Exercise: search 8 crystals of four elements for a band gap of 0.9 eV. The tolerance is 0.1 eV. We calculate one candidate at a time with PW91+U in VASP. The crystal structures were relaxed beforehand with PBE.

The table below gives the known mean atomic mass of every candidate.

```
candidate            mean atomic mass (u)
LaGd3Pt4Bi4 (P-43m)                   186
KGdIr2S6 (P4/mmm)                      77
AlCuSiSe4 (I-4)                        62
La3GdPt4Bi4 (P-43m)                   183
Ca2LaFeO6 (R-3)                        37
Sr2LaFeO6 (R-3)                        47
KGdIr2Se6 (P4/mmm)                    105
Ba2LaFeO6 (Fm-3m)                      57
```

For crystals of four elements, earlier results link the mean atomic mass to the band gap. A higher mean atomic mass mostly comes with a smaller band gap. The search follows this trend.

The first candidate is LaGd3Pt4Bi4. Its band gap comes out as 0.0 eV.

This is too low. So we choose a crystal with a lower mean atomic mass: KGdIr2S6, with 77 u. It gives 0.0 eV.

The last result lies below the target. We pick Sr2LaFeO6, since its mean atomic mass of 47 u is lower. Its result is 0.8 eV.

This is within the tolerance. So this crystal is the one we were looking for.